Using LAK in VASP, we searched for the strain along [010] under uniaxial stress at which the minimum direct gap of YScN2 (C2/m) equalled 1.16 eV within 0.01 eV. All crystal structures had been relaxed beforehand with r2SCAN. Runs could be carried out only at -4.5, -3, -1.5 and 0 %, so the search was restricted to these settings.

The first run, at 0 %, gave 1.22 eV. With the first run at the end of the available range and its result too high, every remaining candidate lay on one side. We took -3 % next and obtained 1.06 eV. A straight line through the last two runs reached the target at about -1.1 %. The nearest available setting was -1.5 %, which gave 1.16 eV. The search was finished after three runs: at -1.5 %, the value came to 1.16 eV.